We asked at which biaxial strain in the (001) plane the minimum direct gap of Al3In2As5 (C2) reaches 1.06 eV, to within 0.02 eV, and answered this with r2SCAN calculations in the unnamed code. The crystal structures used here had been relaxed beforehand with PBE. Runs could be performed only at -2, -1, 0, +1 and +2 %.

Starting at 0 %, we obtain 1.33 eV. The result is too high, but with only one point the direction of change is unknown. A second run at -2 % gives 1.40 eV. The value moved away from the target instead of toward it. A run on the other side, at +1 %, yields 1.20 eV. A straight line through the last two runs reaches the target at about +3.1 %. The nearest available setting is +2 %, which gives 1.05 eV. This meets the target of 1.06 eV: the run at +2 % gives 1.05 eV. The search needed four runs.